At what strain along [001] under uniaxial stress is the mean nearest-neighbour distance of AlIn2SbAs2 (Imm2) equal to 2.6354 Å, within 0.0005 Å? PBE calculations in CP2K give the answer. Calculations can be done at -1.2, 0, +1.2 and +2.4 % and at no other setting.

A run at +1.2 % yields 2.6416 Å. The current value is too high. It is known that stretching a crystal usually moves its atoms apart. This points to -1.2 %, and the run there gives 2.6355 Å. Close enough to the target. Search finished after two runs.